### Finding the biaxial strain in the (001) plane at which CsKY2Cd2N4 (I-42m) reaches a chosen mean nearest-neighbour distance

Our question concerns CsKY2Cd2N4 (I-42m): what biaxial strain in the (001) plane brings its mean nearest-neighbour distance to 2.465 Å, give or take 0.001 Å? To find out, we run PET-MAD-S 1.6 calculations in UPET. The calculations in this exercise can only be run at the following settings: -1.6, -0.8, 0, +0.8 and +1.6 %.

We begin with a run at −1.6 %, which gives 2.443 Å. Since the value is too low and stretching a crystal usually moves its atoms apart, there is no need to test settings on the other side. The next run, at 0 %, produces 2.458 Å.

Fitting a straight line through the last two runs, we expect the target at about +0.75 %, so the next run is at +0.8 %, the nearest possible setting. It gives 2.465 Å. The result is within the accepted tolerance, so we can stop.